The aim is to determine the biaxial strain in the (100) plane at which the mean nearest-neighbour distance of TiVGe2 (Pmm2) reaches 2.6090 Å to within 0.0040 Å. The question is addressed through calculations with PBEsol in VASP 6.6.1. Runs were possible at -3, -1.5, 0, +1.5 and +3 % only, and the discussion below is confined to these settings.

A first run is made at 0 %, yielding 2.6287 Å. At -1.5 %, the calculation gives 2.6088 Å. This setting was selected because the preceding value was too high and because stretching a crystal usually moves its atoms apart. The target is reached at -1.5 %, with a value of 2.6088 Å, after two runs. By interpolation between the results, the setting for exactly 2.6090 Å is estimated at about -1.48 %.